**Selecting from crystals that contain silicon by longitudinal speed of sound**

Using MACE-MPA-0 in MACE 0.3.16, we calculate the longitudinal speed of sound of 11 crystals that contain silicon one by one until a value of 4.76 km/s, within 0.10 km/s, is found.

As a guide, the known values of the mean atomic mass are listed below for each candidate.

```
candidate           mean atomic mass (u)
Mn2GaCo4Si (R-3m)                     55
Si11Ge (Pmm2)                         32
Ti3NbSi2Ge2 (Pmmm)                    55
WSiC2 (P-4m2)                         59
Ni6SiGe2 (P-62m)                      58
SiAsPO7 (P2_1)                        25
Cr2WMoSi8 (P-1)                       51
NiPd2RuSi4 (Pm)                       61
Nb3Pt4WSi4 (Pm)                      113
CoNiPtSi6 (P3m1)                      53
Ni3PtSiGe3 (Pm)                       77
```

Earlier results for crystals that contain silicon show that those with a higher mean atomic mass mostly have a lower longitudinal speed of sound. This tendency guides the choice among the candidates.

For SiAsPO7, the first candidate, the longitudinal speed of sound comes out as 7.95 km/s. Because this is too high, the search moves to Ni3PtSiGe3, a crystal with a higher mean atomic mass of 77 u. Its result is 4.73 km/s. This crystal is therefore the one that was sought, and the search ends after two runs.